Using optB88-vdW in CP2K, we calculated the density for one candidate at a time in order to find which of 9 crystals of space group C2/m that contain nitrogen reaches 10.6 g/cm³ within 0.3 g/cm³. The mean atomic mass of every candidate is known in advance and is given in the following table.

| candidate | mean atomic mass (u) |
|---|---|
| Hf3CN2 | 96 |
| ZrHf3Ti2N6 | 67 |
| Hf3Ti2NbN6 | 67 |
| Ti3CN2 | 31 |
| Zr3CN2 | 52 |
| Sc5In2N7 | 39 |
| ZnCd2C3N6 | 34 |
| Hf3Ti2TaN6 | 75 |
| Hf3Ti2MoN6 | 68 |

Earlier data for crystals of space group C2/m that contain nitrogen suggest that the mean atomic mass and the density vary together: where the mean atomic mass is higher, the density is mostly higher as well. The choice of candidates followed this pattern. The first candidate, ZnCd2C3N6, gave a density of 4.5 g/cm³. The result lies below the target. The next candidate, Hf3Ti2TaN6, has a higher mean atomic mass (75 u) and gave 11.5 g/cm³. Linear estimation from the two most recent results points to a mean atomic mass of about 70 u. Among the remaining crystals, Hf3Ti2MoN6, with 68 u, is closest and gave 10.5 g/cm³. As the value lies within the tolerance, this is the crystal sought, found after three runs.